## Pressure and the volume per atom of Mg2Pb (antifluorite): locating a target value

We want the volume per atom of Mg2Pb (antifluorite) to be 25.6 Å³, within 0.1 Å³. The question is which pressure gives this. Calculations with r2SCAN in VASP answer it. Only the following settings can be computed: 0, 1.5, 3 and 4.5 GPa.

At 0 GPa, the first calculation gives 26.4 Å³. We have a value that is too high. It is known that pressure lowers the volume per atom. This points to 1.5 GPa as the next setting. That run gives 25.6 Å³. The result lies within the tolerance. We are done after two runs.